# Which of the crystals of three elements has the wanted effective hole mass

Task: among 10 crystals of three elements, find one with an effective hole mass of 1.3 mₑ, within 0.1 mₑ. Each candidate is calculated in turn with rSCAN in VASP 6.6.1. The structures come from an earlier relaxation with PBEsol. Earlier calculations provide the minimum direct gap. The table shows it for each candidate.

```
candidate              minimum direct gap (eV)
InBN2 (P3m1)                              1.07
Zn3Cd2Te5 (R3m)                           1.34
HfNiSi (half-Heusler)                     1.39
LiSbS2 (P-3m1)                            1.37
AgAuS (Cmcm)                              0.46
SiGe3O8 (P2/m)                            2.80
Al3Ga4Sb7 (R3m)                           0.74
Si7GeC8 (R3m)                             3.31
GeTeO4 (Cmmm)                             1.92
YNbO4 (Cmmm)                              2.86
```

We choose by minimum direct gap. For crystals of three elements, a larger minimum direct gap has mostly gone with a larger effective hole mass.

We begin with InBN2 and get 0.4 mₑ. This is too low, so we need a larger minimum direct gap. SiGe3O8 has 2.80 eV. Its result is 1.3 mₑ. This crystal fits. The search stops here.